# Finding a crystal with the wanted ionisation energy among films with (010) faces

Our target is an ionisation energy of 5.41 eV, within 0.10 eV, among 15 films with (010) faces. The ionisation energy is calculated one crystal at a time with PW91 in SIESTA. For the structures, we relied on a prior relaxation with PBEsol.

We start from known values. Earlier calculations give the following band gaps:

```
candidate         crystal structure                   film  band gap (eV)
Si2N2O(010)                  Cmc2_1                  8.3 Å           3.04
Sc2TiSiO7(010)                   Cm                 13.0 Å           3.83
Y2ScGaN4(010)                    Cm                  8.1 Å           0.63
GaInN2(010)                  Pmc2_1                 17.5 Å           0.58
Cu2GeS3(010)                     Cc                 11.1 Å           0.56
Si7Sn(010)                     Cmm2       19.0 Å, H-capped           0.37
Al2GaIn2As5(010)                 Cm                  4.1 Å           1.77
TiSiN2O(010)                     Cc                 11.6 Å           1.81
Ta2O5(010)                     Cmmm                 19.5 Å           0.84
LiAsSe2(010)                     Cc                 13.5 Å           0.67
Ba2LaTaO6(010)                 C2/m                  6.1 Å           2.62
Pb3C3S2O7(010)                    –  8 Å, S at the surface           2.18
SiGeO4(010)                  P2_1/c                  8.7 Å           2.82
MgZnO2(010)                    C2/m                  7.5 Å           0.94
RbKCu2O4(010)                  Amm2                  4.7 Å           0.85
```

The choice is guided by earlier results for films with (010) faces, in which those with a larger band gap mostly have a higher ionisation energy.

Starting with GaInN2(010), we get 5.01 eV. Too low, so we move to a larger band gap and try MgZnO2(010) (0.94 eV), which gives 4.44 eV. This goes against the rule of thumb: MgZnO2(010) takes us further from the target. The band gap is only part of the story, so we keep looking. Since the result is below the target, we pick Al2GaIn2As5(010), with a larger band gap of 1.77 eV. Result: 5.30 eV. Drawing a straight line through the two latest results, we expect the target near a band gap of 1.88 eV. We take TiSiN2O(010) (1.81 eV) and get 5.04 eV. Contrary to the tendency, the result for TiSiN2O(010) moves away from the target. Other factors besides the band gap matter, and we go on. Since the result is below the target, we pick Pb3C3S2O7(010), with a larger band gap of 2.18 eV. Result: 5.39 eV. Close enough to 5.41 eV. This crystal is the one we were after.